This part looks for the biaxial strain in the (001) plane that gives KMgF3 (cubic perovskite) a volume per atom of 13.610 Å³, within 0.030 Å³. All runs use PET-OMat-S in UPET. The workflow supports runs at -1.6, -0.8, 0, +0.8 and +1.6 % and at no other settings.

We start at 0 %, which gives 13.313 Å³. With the value too low at this point, the physics helps: stretching a crystal usually gives it more volume. Following that, the next setting is +0.8 %, which gave 13.460 Å³. Following a straight line through the last two runs, the target falls at about +1.62 %. So the next run is at +1.6 %, the nearest available setting, giving 13.610 Å³. With that, the result is within the tolerance and the search is done.